### Screening crystals of 5 elements by mean nearest-neighbour distance

Target: a mean nearest-neighbour distance of 2.595 Å, within 0.020 Å. Candidates: 10 crystals of 5 elements. Each is calculated with r2SCAN in the unnamed code, one at a time. The candidates and their known mean atomic mass are listed here.

```
candidate       structure  mean atomic mass (u)
AlGaInSb2P         C222_1                  81.0
CsNaPdI2Br4         I-4m2                  92.9
MgZnAl2Ga2O8         Imm2                  29.4
Y4Cu4SeS3O4          I4mm                  53.1
Na2LiTaSe3S            Cm                  62.9
Al2GaInAsP3            Cm                  50.8
ZrHfTi2MoN5            Cm                  53.1
Al2GaIn2B3P8           Pm                  39.6
Al2Ga4In2As5N3         Pm                  61.2
Ta2FeRuPb4O12      I4/mmm                  77.0
```

Earlier data on crystals of 5 elements show a trend. A higher mean atomic mass mostly comes with a larger mean nearest-neighbour distance.

First candidate: MgZnAl2Ga2O8. Result: 1.933 Å. The value is below the target, so we pick a higher mean atomic mass. CsNaPdI2Br4 has 92.9 u and gives 2.836 Å. The linear estimate for the mean atomic mass is about 76.0 u. Ta2FeRuPb4O12 comes closest among the remaining candidates, at 77.0 u. Result: 2.118 Å. A linear estimate from the last two results gives a mean atomic mass of about 87.6 u. The closest remaining candidate is AlGaInSb2P (81.0 u), which gives 2.566 Å. Result: none found. The search rule and the data collected place the mean atomic mass of the wanted crystal between 81.0 u and 92.9 u. Every candidate not yet tried lies outside this range. The closest value was AlGaInSb2P's, at 2.566 Å.